# Thickness of a film with (10-10) faces needed for the target ionisation energy of GaSb (wurtzite)

We look for the thickness of a film with (10-10) faces at which GaSb (wurtzite) has an ionisation energy of 4.381 eV, within 0.020 eV. All runs use PBE in SIESTA 5.4.2. Calculations can be run at 3.8, 7.6, 11.4 and 15.2 Å and at no other settings.

We start at 15.2 Å and obtain 4.341 eV. Result of the first run: too low, at the end of the range of settings. The search therefore continues on the one remaining side, with 7.6 Å, which gives 4.471 eV. Between 7.6 Å and 15.2 Å lies the target, so we run at 11.4 Å. It gives 4.386 eV. That lies within tolerance of the target of 4.381 eV. The search ends after three runs.

All runs described above, in the order made:

| thickness (Å) | ionisation energy (eV) |
|---|---|
| 15.2 | 4.341 |
| 7.6 | 4.471 |
| 11.4 | 4.386 |